### Locating a crystal with a set density among crystals of space group Fm-3m

Which of 10 crystals of space group Fm-3m has a density of 7.36 g/cm³, within 0.20 g/cm³? The density is calculated with r2SCAN+rVV10 in the unnamed code, one candidate at a time.

Known mean atomic mass of the candidates:

| candidate | mean atomic mass (u) |
|---|---|
| Ba2YNbO6 | 55.25 |
| ZrTaF6 | 48.27 |
| ZrCoF6 | 33.02 |
| TiCoF6 | 27.60 |
| TaAlPb2O6 | 71.83 |
| Ba2TaAsO6 | 62.65 |
| Ba2TaGaO6 | 62.13 |
| CoSnF6 | 36.45 |
| SrGeF6 | 34.28 |
| Sr2TiSnO6 | 43.78 |

Among crystals of space group Fm-3m, those with a higher mean atomic mass have mostly had a higher density in earlier results, and the search uses this.

Starting with TiCoF6 gives a density of 3.20 g/cm³.

The value lies below the target, so Ba2YNbO6 is chosen for its higher mean atomic mass, 55.25 u. It yields 6.12 g/cm³.

Following a linear estimate, the target should lie at a mean atomic mass of about 66.99 u. No remaining crystal is closer to this than Ba2TaAsO6, at 62.65 u. Its result is 7.36 g/cm³.

That is close enough to the target, and this crystal is the one looked for.